**Matching a target elastic constant C11 within a set of crystals of three elements**

The task is to identify, among 12 crystals of three elements, a crystal whose elastic constant C11 equals 432.44 GPa within 10.00 GPa. Calculations are performed with PBEsol in the unnamed plane-wave code for one candidate at a time. The following table lists the volume per atom of each candidate, as known from earlier calculations.

| candidate | structure | volume per atom (Å³) |
|---|---|---|
| TaSi3C4 | P3m1 | 11.287 |
| Hf4CN2 | I-4m2 | 13.315 |
| Zr2GaSb3 | P-4m2 | 21.885 |
| Gd2BiN | P4/nmm | 23.292 |
| FeCu3S4 | P-43m | 18.142 |
| La2BiTe | I4_1/amd | 33.960 |
| Nb2Co3Mo | R-3m | 13.345 |
| AlNiCu2 | P4/mmm | 11.542 |
| TaAlPt2 | P4/mmm | 15.057 |
| ZrVN2 | P4/mmm | 10.372 |
| CuPdSn | I4/mmm | 16.316 |
| AlWC2 | P3m1 | 12.510 |

Since earlier results for crystals of three elements show a lower elastic constant C11 mostly accompanying a larger volume per atom, this relation serves as a guide in the search.

The calculation for TaAlPt2, the first candidate, yields 281.62 GPa. The result is below the target, so we continue with ZrVN2, a candidate with a smaller volume per atom (10.372 Å³), and obtain 470.91 GPa. From the last two results on a straight line, the target lies at about 11.324 Å³ in volume per atom. The run on TaSi3C4 (11.287 Å³) gives 433.34 GPa. With this value inside the tolerance, the crystal sought has been found, and the search ends after three runs.